Calculations with PBE in VASP are made for one candidate at a time, to find which of 14 tantalum-doped crystals that contain oxygen has a maximum gap near the Fermi level of 3.833 eV within 0.100 eV.

Values of the change in volume per atom, obtained in earlier calculations, are given for each candidate in the following table.

| candidate | crystal structure | defect | change in volume (%) |
|---|---|---|---|
| MgZnW2O8 | P2 | Ta-doped, cell of 24 atoms | 0.91 |
| HfSiO4 | I4_1/amd | Ta-doped, cell of 36 atoms | −0.10 |
| ScNbO4 | Pmc2_1 | Ta-doped, cell of 24 atoms | 0.03 |
| BaTiFe2O6 | R3 | Ta-doped, cell of 40 atoms | 1.89 |
| GeSn3O8 | Immm | Ta-doped, cell of 24 atoms | 1.03 |
| K2NbBiO6 | Fm-3m | Ta-doped, cell of 40 atoms | −0.01 |
| NbVO5 | Cm | Ta-doped, cell of 28 atoms | −0.47 |
| KNbO3 | R3m | Ta-doped, cell of 35 atoms | −0.35 |
| SrCaW2O8 | I-4 | Ta-doped, cell of 24 atoms | −0.17 |
| HfO2 | P4_2/nmc | Ta-doped, −2% biaxial strain in the (001) plane, cell of 24 atoms | −0.26 |
| ZrHf3O8 | Pmm2 | Ta-doped, cell of 24 atoms | −0.14 |
| BaTiO3 | R3m | Ta-doped, cell of 35 atoms | −1.41 |
| Sr2TiPbO6 | P4mm | Ta-doped, cell of 40 atoms | 1.35 |
| W3MoO12 | Pmm2 | Ta-doped, cell of 32 atoms | 0.92 |

Earlier results for tantalum-doped crystals that contain oxygen show that a larger change in volume per atom mostly goes with a smaller maximum gap near the Fermi level. This is used to guide the choice.

Ta-doped HfO2 is calculated first and yields 3.970 eV.

The value lies above the target. The next candidate, Ta-doped ZrHf3O8, has a larger change in volume per atom (−0.14 %) and yields 3.878 eV.

The target value of 3.833 eV is reached with this crystal, after two runs in total.